# The band gap of SiO2 (rutile) as a function of biaxial strain in the (001) plane: work so far

The question for SiO2 (rutile) is at which biaxial strain in the (001) plane its band gap reaches 4.907 eV, within 0.020 eV. We answer it with LDA calculations in CP2K. We did not relax the structures with the same method. They had been relaxed with PBEsol before these calculations. The calculations can be done at 0, +0.75, +1.5 and +2.25 % and at no other settings.

A first run at 0 % yields 5.244 eV. The first run already used the setting at the end of the range, and its value came out too high. Only settings on one side remain, so the next run used +0.75 %, which gave 5.125 eV. Taking a straight line through the last two runs, we expect the target near +2.12 %. The run at +2.25 %, the nearest setting available, gives 4.914 eV. That meets the target of 4.907 eV within the tolerance, which ends the search after three runs.

For reference, all of these runs are collected in the following table in the order they were carried out.

```
strain (%)	band gap (eV)
0	5.244
0.75	5.125
2.25	4.914
```